### Screening crystals that contain gallium by maximum instantaneous d-shell moment

This search looked for a maximum instantaneous d-shell moment of 1.363 μB, within 0.060 μB, among 11 crystals that contain gallium. The maximum instantaneous d-shell moment was computed candidate by candidate with PBEsol+DMFT in w2dynamics. Structure relaxation had been done earlier with r2SCAN. DMFT describes the paramagnet at 600 K.

For reference, the candidates' maximum lasting d-shell moments from earlier calculations were as follows.

\begin{tabular}{lr}
\hline
candidate & max. lasting moment of a d shell (μB) \\
\hline
MnGa4 (Im-3m) & 0.684 \\
GaRu3 (Cu3Au type) & 0.279 \\
AlGaNi2 (Heusler) & 0.043 \\
MnGa2 (P4/mmm) & 1.511 \\
GaNi9Ge2 (P-3m1) & 0.128 \\
VGaS2 (R-3m) & 0.387 \\
AlGaCo2 (Heusler) & 0.179 \\
Nb2GaC (R3m) & 0.074 \\
AlGaRh2 (R-3m) & 0.057 \\
Nb2GaC (R-3m) & 0.079 \\
Mn4Ga5Ni (P4/mmm) & 2.814 \\
\hline
\end{tabular}

Earlier data on crystals that contain gallium linked a larger maximum lasting d-shell moment with a larger maximum instantaneous d-shell moment in most cases. This relation, limited to crystals that contain gallium, directed the search.

For VGaS2, the first candidate, the result was 1.885 μB. Too high. A smaller maximum lasting d-shell moment was sought, and AlGaNi2, at 0.043 μB, gave 0.941 μB. A straight line through the last two results put the target at a maximum lasting d-shell moment of about 0.197 μB. Of the remaining candidates, AlGaCo2 came nearest (0.179 μB) and gave 1.342 μB. It matched 1.363 μB within the tolerance, which identified it as the crystal looked for. The search took three runs.